This section identifies which of 14 films that contain bromine has an electron affinity of 1.7 eV, within 0.1 eV. We calculated candidates one by one with PBEsol in VASP. The table below lists the mean nearest-neighbour distance of each candidate from earlier calculations.

```
candidate,crystal structure,film,mean nearest-neighbour distance (Å)
Ag3IBr2(110),I4/mmm,11.6 Å,2.81
Ca2SbBr(11-20),P-6m2,7.9 Å,2.98
KBrF6(11-20),R-3,11.3 Å,2.00
AgBr(110),–,"14 Å, Ag at the surface",2.77
Cu2BrCl(010),Pmc2_1,13.2 Å,2.31
TlBr(110),rock salt,9.3 Å,3.09
Cs2SnBrCl5(100),I4mm,7.4 Å,2.70
Ag2BrCl(11-20),R-3m,3.9 Å,2.51
KBrO4(001),I4_1/a,9.8 Å,1.83
RbBr(110),rock salt,14.5 Å,3.36
Cu2AsBr(11-20),P3m1,5.3 Å,2.33
InBr(010),Cmcm,18.1 Å,2.98
RbKIBr(110),P4/mmm,10.4 Å,3.42
RbInBr4(010),P2_1/c,3.6 Å,2.71
```

For films that contain bromine, earlier results show that the electron affinity is mostly smaller where the mean nearest-neighbour distance is larger. The search made use of this.

We began with AgBr(110), which gives 4.8 eV.

The value is too high. The next candidate, RbKIBr(110), has a larger mean nearest-neighbour distance of 3.42 Å and gives 1.7 eV.

Its value matches 1.7 eV within the tolerance, so this crystal is the one we looked for.